Exercise: screening crystals of space group P3m1 that contain tin for a target maximum zone-centre phonon frequency without LO shift

We are given 12 crystals of space group P3m1 that contain tin. We look for one whose maximum zone-centre phonon frequency without LO shift equals 454 cm⁻¹ to within 10 cm⁻¹. Each candidate is calculated separately with PBE in GPAW.

Earlier calculations give the bulk modulus of each candidate. The table below lists these values.

| candidate | bulk modulus (GPa) |
|---|---|
| Ge5Sn7 | 43.49 |
| Si3Ge2Sn | 65.46 |
| Si3Sn | 68.43 |
| Si2GeSn3 | 52.31 |
| Si3GeSn2 | 59.84 |
| ZnSnAs2 | 49.98 |
| K2Sn2SbP | 23.96 |
| Si2Ge3Sn3 | 51.12 |
| Ge2SnTeSe2 | 33.42 |
| Si4SnC5 | 188.37 |
| SnPb2SeS2 | 40.89 |
| K2Sn2SbAs | 22.14 |

Among crystals of space group P3m1 that contain tin, a higher bulk modulus mostly goes with a higher maximum zone-centre phonon frequency without LO shift. This is known from earlier results. It helps us choose the next candidate.

The first candidate is Ge2SnTeSe2. Its maximum zone-centre phonon frequency without LO shift comes out as 179 cm⁻¹. We are below the target. We therefore move to a higher bulk modulus. The candidate Si3Sn has 68.43 GPa and gives 452 cm⁻¹. This is within the tolerance. So this crystal is the one we were looking for.